This search uses PBE in the unnamed plane-wave code to calculate the bulk modulus of 10 crystals of three elements, one at a time, until one comes to 55.94 GPa within 6.00 GPa.

For every candidate, earlier calculations provide the volume per atom, listed below.

| candidate | structure | volume per atom (Å³) |
|---|---|---|
| Hg4TeSe3 | P-43m | 32.2 |
| Cs2BrCl | R-3m | 47.3 |
| GePb2C | P-4m2 | 26.1 |
| MnSn3Te4 | Pm-3m | 31.0 |
| In3BN4 | Cmc2_1 | 12.7 |
| In2SbP | R-3m | 25.0 |
| TaNb2P3 | P-6m2 | 16.0 |
| Sn2TeSe | P4/mmm | 30.4 |
| TaGaB4 | Pmmm | 9.3 |
| CaMnSe2 | I4_1/amd | 23.1 |

Among crystals of three elements, a larger volume per atom has mostly gone with a lower bulk modulus in earlier results. That is used here to pick candidates.

For the first candidate, MnSn3Te4, the calculated bulk modulus is 43.16 GPa. Since the value falls short, we turn to Sn2TeSe, with a smaller volume per atom of 30.4 Å³. The result is 45.03 GPa. Too low, so the next pick has a smaller volume per atom. That is GePb2C, at 26.1 Å³, and it comes out at 48.56 GPa. A straight line through the last two results puts the target at a volume per atom of about 17.1 Å³. Of the crystals left, TaNb2P3 comes nearest, at 16.0 Å³, and gives 190.20 GPa. The last two results, taken on a straight line, suggest a volume per atom of roughly 25.6 Å³. Nearest to that among the rest is In2SbP (25.0 Å³), giving 56.37 GPa. This is the crystal we were looking for, found after five runs.